Adjusting the volume per atom of AlBAsN (R3m) by varying the biaxial strain in the (0001) plane

The task is to find the biaxial strain in the (0001) plane at which AlBAsN (R3m) has a volume per atom of 12.1 Å³, allowing a deviation of 0.1 Å³. To do so, we perform calculations with PET-OMat-S in UPET 0.3.1. The available settings are limited to -3, -2, -1 and 0 %, and the answer must be sought among these.

The first run, at 0 %, gives 12.7 Å³. The current value is too high. From physics we expect the following: stretching a crystal usually gives it more volume. Following this, we continue with -2 % and obtain 12.3 Å³. Assuming a straight line through the two most recent points, we expect the target at about -3.0 %. The run at -3 %, the nearest available setting, gives 12.0 Å³. The value agrees with the target of 12.1 Å³ within the tolerance, which concludes the search after three runs.